# Finding the pressure at which ZrRu (CsCl type) reaches a set lattice parameter a

This search concerns ZrRu (CsCl type): which pressure gives a lattice parameter a of 3.2314 Å, within 0.0020 Å? Each run is a PBEsol calculation in VASP 6.6.1. The settings available for the runs are 0, 2, 4, 6 and 8 GPa, and no others.

At 8 GPa, the first result is 3.1923 Å.

Our value is too low, and pressure usually shortens the lattice parameters. The search therefore moves to 4 GPa, where we get 3.2114 Å.

Following a straight line through the two latest results, the target should lie near -0.2 GPa. The run at 0 GPa, the nearest setting, gives 3.2322 Å.

This is within the tolerance, so the search ends here.

The table below lists all runs described above, in the order in which they were made.

```
pressure (GPa)   a (Å)
8               3.1923
4               3.2114
0               3.2322
```